## Searching among crystals that contain arsenic for a given formation energy

Among 13 crystals that contain arsenic, the search is for a crystal with a formation energy of -1.959 eV/atom, within 0.080 eV/atom, and the candidates are taken one by one and calculated with PBE+U using VASP.

Earlier calculations have already provided the volume per atom for every candidate, and these values are collected below.

```
candidate,structure,volume per atom (Å³)
Ca2GdPt3As3,I4_1md,21.8
Rb2NiAs2O7,P2_12_12,18.2
MnAg3As2O8,C2/c,13.6
Nd4EuCo10As10,I4/mmm,16.9
Sr2FeAs2O8,C2/m,16.4
Ca9EuMg5As10,Cm,25.4
Ca2Li5Eu2As5,Cmcm,22.0
Y2CoAsO7,Imma,11.6
EuCo5As3,Cmcm,14.7
Na5EuNbAs4,Cc,27.2
CsMnAs3O9,R3,20.0
EuAs2P8,Cmc2_1,23.3
NaVAs2O7,C2,12.9
```

Among crystals that contain arsenic, a larger volume per atom has mostly gone together with a higher formation energy in earlier results, which provides a guide for the search.

The search opens with Ca2Li5Eu2As5, for which the formation energy comes to -0.854 eV/atom.

Because the value exceeds the target, EuCo5As3 is tried next, since its volume per atom of 14.7 Å³ is smaller. It returns -0.402 eV/atom.

This result for EuCo5As3 departs from the expected trend and moves away from the target, a sign that other factors besides the volume per atom play a part. The search is therefore continued. With the value too high, the next choice is Y2CoAsO7, which has a smaller volume per atom of 11.6 Å³ and gives -2.718 eV/atom.

A linear estimate based on the last two results suggests a volume per atom of about 12.6 Å³. Of the remaining crystals, NaVAs2O7 (12.9 Å³) lies nearest to this, and its result is -1.999 eV/atom.

This crystal thus meets the target of -1.959 eV/atom, which concludes the search.